## The pressure at which SiC (R3m) reaches the target mean nearest-neighbour distance

This search looks for the pressure at which the mean nearest-neighbour distance of SiC (R3m) equals 1.885 Å, with a tolerance of 0.002 Å. The calculations are done with PBEsol in VASP 6.6.1. Runs can be performed at 0, 5, 10 and 20 GPa and at no other settings.

A first calculation at 20 GPa yields 1.838 Å. It is established that pressure usually brings the atoms closer together. With the value so far too low, the search continues at 5 GPa. The result is 1.872 Å. A linear estimate from the last two results puts the target near -0.7 GPa. The closest setting available, 0 GPa, gives 1.886 Å. This meets the tolerance. The search is complete.